The target is a lattice parameter c of 5.883 Å for Ga3InO6 (Cm), within 0.007 Å. The setting to vary is the share of Ga replaced by Al. Each run uses PBE in Quantum ESPRESSO 7.5. The available settings are 0, 33.3, 66.7 and 100 %, and no others.

Start at 0 %. The result is 6.002 Å.
The first run sat at an end of the range. Its value was too high. So only the settings on one side are left. We try 66.7 % next and get 5.885 Å.
The value lies within the tolerance, so we stop.